The question was at which biaxial strain in the (001) plane the volume per atom of W2O5 (Cmmm) reached 12.795 Å³, within 0.020 Å³. We answered it with optB88-vdW calculations in CP2K 2026.2. The answer had to come from runs at -0.5, 0, +0.5 and +1 %. Those were the only settings allowed.

First we tried 0 %. That gave 12.920 Å³. Stretching a crystal usually gives it more volume. The value so far was too high, so this fixed the side to search. We ran -0.5 % and obtained 12.794 Å³. With 12.794 Å³ at -0.5 %, the target was met. In total we made two runs.